## Finding a target density of states near the Fermi level among films that contain calcium

Among 11 films that contain calcium, the search looks for one with a density of states near the Fermi level of 0.664 states/eV per atom (within 0.020 states/eV per atom). Each candidate is calculated separately with r2SCAN in VASP.

Previous calculations provide the mean nearest-neighbour distance of each candidate. They are summarised in the table below.

| candidate | crystal structure | film | mean nearest-neighbour distance (Å) |
|---|---|---|---|
| CaSiGe(11-20) | R3m | 11.7 Å | 2.61 |
| Ca3Au(010) | Pnma | 9.7 Å | 3.01 |
| Ca2GeSn(010) | Amm2 | 7.0 Å | 2.88 |
| CaHg(110) | CsCl type | 7.9 Å | 3.21 |
| CaPd2Ge2(100) | I4/mmm | 6.4 Å | 2.58 |
| CaBi2(001) | Cmcm | 4.5 Å | 3.08 |
| CaSi2(11-20) | R-3m | 9.5 Å | 2.57 |
| CaAg(001) | Cmcm | 18.3 Å | 2.99 |
| SrCaN(110) | P2/m | 12.6 Å | 2.42 |
| CaIn2(11-20) | P6_3/mmc | 4.9 Å | 3.03 |
| CaN2(100) | I4/mmm | 5.3 Å | 1.63 |

Within films that contain calcium, previous results show a link between the two properties: a larger mean nearest-neighbour distance mostly means a higher density of states near the Fermi level. The next candidate is chosen with this in mind.

The first candidate is CaSiGe(11-20), and its density of states near the Fermi level comes out as 0.233 states/eV per atom. To bring the result up, the search picks a crystal with a larger mean nearest-neighbour distance: CaHg(110) (3.21 Å). It gives 0.668 states/eV per atom. This crystal meets the target of 0.664 states/eV per atom, which ends the search.